The task is to find the biaxial strain in the (10-10) plane giving Mg2AsI (P3m1) a minimum direct gap of 1.56 eV, to within 0.01 eV. Runs are done with PBE in SIESTA 5.4.2. Calculations can be run at -2.25, -1.5, -0.75 and 0 % and at no other settings.

Starting at 0 % gives 1.47 eV. Since the first run, at an extreme setting, came out too low, settings on only one side are left. Next: -0.75 %, giving 1.50 eV. By a straight line through the last two points, the target lies near -2.25 %. At -2.25 %, the closest available, the result is 1.56 eV. That lies within tolerance of the target of 1.56 eV. The search ends after three runs.